**Volume per atom of BN (wurtzite) versus biaxial strain in the (0001) plane: search for a target value**

Runs with PBE in Quantum ESPRESSO determine at which biaxial strain in the (0001) plane the volume per atom of BN (wurtzite) comes to 5.91 Å³, within 0.03 Å³. Results can be obtained for -2.4, -1.2, 0, +1.2 and +2.4 %, but not for intermediate or other settings.

Starting at 0 %, the result is 5.97 Å³. The result so far is too high. The search continues on the side indicated by the fact that stretching a crystal usually gives it more volume, with -1.2 % giving 5.83 Å³. With the target of 5.91 Å³ falling between the results for the neighbouring settings -1.2 % and 0 %, and neither within tolerance, the search ends without a match. The best available setting is 0 %, giving 5.97 Å³. The target would be reached at about -0.5 % on a straight line between the two.